This search asks which of 11 crystals of space group Amm2 reaches a formation energy of -0.51 eV/atom, within 0.06 eV/atom. The formation energy is computed for a single candidate at each step, with vdW-DF-cx in SIESTA.

Below, each candidate is listed with its mean atomic mass, which we already know.

```
candidate,mean atomic mass (u)
Cs2Y2Hg2SeS5,90
Ni5AuSn2,91
GaIn3Sb3P,101
In4Sb3P,107
NaLaPb2O6,67
HfWSi4,79
Ga2In2Sb3P,96
ZnGeO3,37
Li4PC2N3,12
NiAgPdSn,98
HgPbS2,118
```

For crystals of space group Amm2, earlier results suggest a simple guide: a higher mean atomic mass usually comes with a higher formation energy.

For ZnGeO3, the first candidate, we obtain -1.62 eV/atom.

Since the result is below the target, we pick a crystal with a higher mean atomic mass, namely Cs2Y2Hg2SeS5 (90 u). It gives -1.59 eV/atom.

Too low. We move to HgPbS2, whose mean atomic mass is higher at 118 u, and get -0.54 eV/atom.

This crystal is the one we were looking for, and the search stops here.